**Locating the isotropic strain at which SnO2 (rutile) attains a given volume per atom**

To establish the isotropic strain that gives SnO2 (rutile) a volume per atom of 12.13 Å³ (tolerance 0.05 Å³), a series of PBE calculations was performed with the unnamed plane-wave code. Runs are available at -3, -2.4, -1.8, -1.2, -0.6 and 0 % and at no other settings.

The search started at 0 %, where the value obtained was 12.58 Å³. The current result was too high, and given that a stretched lattice has more volume per atom, the appropriate next setting was −1.8 %. This run returned 11.91 Å³. A linear estimate based on the last two runs places the target near −1.21 %. We therefore calculated at −1.2 %, the closest available setting, and obtained 12.13 Å³. With this value inside the tolerance, the search was concluded.